This run series determines the biaxial strain in the (001) plane at which the density of Ca2CuCl2O2 (I4/mmm) reaches 3.904 g/cm³, within 0.006 g/cm³. Each run is an LDA calculation in Quantum ESPRESSO. The available settings are limited to -1, 0, +1 and +2 %.

The search starts at 0 %. The result is 3.946 g/cm³.

The value so far is too high. Since stretching a crystal usually lowers its density, the next setting is taken from the side this points to. That setting is +1 %. It gives 3.907 g/cm³. This meets the tolerance. The workflow ends the search.